At what strain along [110] under uniaxial stress does the uniaxial stress of ZnS (zinc blende) reach 0.51 GPa, within 0.09 GPa? This is determined by calculations with WC in SIESTA. Only the settings -1, -0.5, +0.5 and +1 % are available for runs.

At +1 %, the first calculation yields 0.95 GPa. The value obtained is too high. Physically, more stretching needs more tensile stress. The search accordingly proceeds to -0.5 %, with a result of -0.37 GPa. From a straight line through the last two points, about +0.50 % is expected to meet the target. The nearest setting is +0.5 %, and it gives 0.46 GPa. The result lies within the tolerance of the target value, so the search is complete after three runs.